# Locating the pressure at which PbS (Cmcm) reaches a target band gap

Search over pressure for PbS (Cmcm). Goal: band gap 0.64 eV ± 0.01 eV. Each run uses LDA in PySCF. Before these calculations, all structures had been relaxed with r2SCAN+rVV10. Runs are available only at 0, 2, 4, 6 and 8 GPa.

Run 1 at 2 GPa yields 0.79 eV.

The value is too high, and one run does not show the direction. A second run at 0 GPa gives 0.84 eV.

By a linear estimate the target lies at about 8.0 GPa. The next run is at the nearest available setting, 8 GPa: 0.64 eV.

The result lies within tolerance. Total: three runs.